Task: among 15 crystals that contain sulfur, find one whose density is 3.8 g/cm³, within 0.3 g/cm³. Candidates are computed one after another. We use PBE+D3(BJ) in the unnamed plane-wave code.

For every candidate, the mean atomic mass is already known. It is listed below.

```
candidate	mean atomic mass (u)
Na2S (P-3m1)	26
Hg3Se2S (P2)	132
HfS2 (CdI2 type)	81
TiS2 (CdI2 type)	37
MgS (wurtzite)	28
H7C2SN (Cc)	7
YPt2S4 (P-3m1)	87
Hf5Se8S2 (Cm)	106
BaS (rock salt)	85
ZrS2 (CdI2 type)	52
WS2 (P-3m1)	83
Sn5Se8S2 (Cm)	86
PH12C6SN3 (R3m)	8
PCS4 (F-43m)	29
PbS (R3m)	120
```

The choice rests on earlier results for crystals that contain sulfur. There, a higher mean atomic mass mostly comes with a higher density.

The first calculation is for PH12C6SN3. It yields 1.5 g/cm³.

The value is too low. We choose TiS2, whose mean atomic mass is higher, at 37 u. It returns 3.4 g/cm³.

The last two results define a straight line. It reaches the target at a mean atomic mass of roughly 43 u. The nearest candidate left is ZrS2, at 52 u, which gives 3.9 g/cm³.

This crystal is the one we were looking for. The search ends.